Among 10 crystals that contain yttrium, which one has a phonon-limited electron mobility at 300 K of 306.95 cm²/(V s), within 10.00 cm²/(V s)? PBEsol calculations in Quantum ESPRESSO are run for one candidate at a time. For the mobility, the bands were fitted to HSE06 in VASP, and the electron–phonon couplings come from a GGA in Quantum ESPRESSO. Effective electron mass for each candidate, from earlier calculations:

```
candidate,structure,electron mass (mₑ)
Y2ScGaN4,R-3m,0.305
RbYS2,R-3m,0.530
YScN2,P3m1,0.693
KYS2,R-3m,0.542
YInSeS,R3m,0.540
YScAl2N4,R-3m,0.328
YScIn2N4,R3m,0.380
YScGaN3,P3m1,0.350
YScAlN3,P3m1,0.320
Y2InN3,P-3m1,0.416
```

For crystals that contain yttrium, earlier results indicate that the phonon-limited electron mobility at 300 K is mostly lower where the effective electron mass is larger. The search uses this to decide which candidate to try. Run 1 is YScAlN3. Its phonon-limited electron mobility at 300 K comes out as 496.57 cm²/(V s). Too high, so the search moves to a larger effective electron mass. Y2InN3 has 0.416 mₑ and gives 196.24 cm²/(V s). A straight line through the last two results puts the target at an effective electron mass of about 0.381 mₑ. Of the candidates left, YScIn2N4 comes nearest, with 0.380 mₑ. It gives 197.36 cm²/(V s). That is too low. So the next candidate has a smaller effective electron mass: YScAl2N4, with 0.328 mₑ. It gives 372.40 cm²/(V s). A straight line through the last two points meets the target near an effective electron mass of 0.347 mₑ. Among those left, YScGaN3 is nearest with 0.350 mₑ. Its result is 303.45 cm²/(V s). This crystal meets the target. Done.